Finding the biaxial strain in the (0001) plane for a set volume per atom in Nb5P6 (P6_3/mcm)

The task is to find the biaxial strain in the (0001) plane that brings the volume per atom of Nb5P6 (P6_3/mcm) to 17.006 Å³, within 0.020 Å³. Each run uses PET-MAD-S 1.6 in UPET. Only the settings -1.5, -0.75, 0, +0.75 and +1.5 % are available for this search.

Starting at 0 %, the calculation gives 16.742 Å³. So far the result is too low, and stretching a crystal usually gives it more volume. The next run therefore uses +1.5 % and yields 16.998 Å³. With this result inside the tolerance, the search concludes after two runs.